**Selection from point defects in crystals that contain aluminium on the basis of substitution energy**

For a set of 10 point defects in crystals that contain aluminium, a candidate with a substitution energy of 1.11 eV, within 0.20 eV, was sought. The calculations were performed with VASP and PBE, one candidate at a time. The change in volume per atom of each candidate, as known from earlier calculations, is listed in the following table.

```
candidate  crystal structure                                                                defect  change in volume (%)
Al3InC3                P-6m2                                            Pb-doped, cell of 28 atoms                 0.599
AlW2Si3                 P4mm                                            Ge-doped, cell of 24 atoms                 0.708
AlGaCu2S4                I-4                                            Ge-doped, cell of 32 atoms                 1.439
TiAl                 WC type                                            Si-doped, cell of 36 atoms                -0.594
Ti4AlGeC2              P-6m2  Cd-doped, −1.2% biaxial strain in the (0001) plane, cell of 32 atoms                 0.788
Li2VAlO4                P2/m                                            Sn-doped, cell of 32 atoms                 4.826
AlAgSe2                I-42d                                            Hg-doped, cell of 32 atoms                 1.756
LaSc2AlO6                 R3                                            Sn-doped, cell of 40 atoms                 2.957
ScAl2InN4                I-4                                            Ge-doped, cell of 32 atoms                -0.998
Al5W                  P6_322                                            In-doped, cell of 36 atoms                 1.392
```

Candidates were selected with the help of earlier results for point defects in crystals that contain aluminium, which show that a larger change in volume per atom mostly coincides with a higher substitution energy.

Initially, Pb-doped Al3InC3 was calculated, and its substitution energy was found to be 0.71 eV. A crystal with a larger change in volume per atom was required, since the result was too low. For Cd-doped Ti4AlGeC2, with 0.788 %, the calculation yielded 0.89 eV. Since the value fell short of the target, In-doped Al5W, with a larger change in volume per atom of 1.392 %, was calculated next, yielding 1.30 eV. This crystal is therefore the one that was sought, and the search was ended.